For In3AsP2 (I-4m2) I wanted the biaxial strain in the (100) plane at which the strain normal to the plane reaches 1.244 %, within 0.200 %. I searched for it with GFN1-xTB calculations in tblite 0.8.0. Runs can be done at -1.6, -0.8, +0.8 and +1.6 % and at no other setting.

I began with a run at -0.8 % and got 0.791 %.

The current value is too low. A crystal that is stretched in a plane usually gets thinner across it, so I chose -1.6 % as the next setting. It gave 1.599 %.

No setting met the tolerance. The target of 1.244 % lies between the results for -1.6 % and -0.8 %, which are neighbouring settings, but neither result is close enough. The closer of the two is -1.6 %, at 1.599 %. A straight line between the two results reaches the target at about -1.25 %.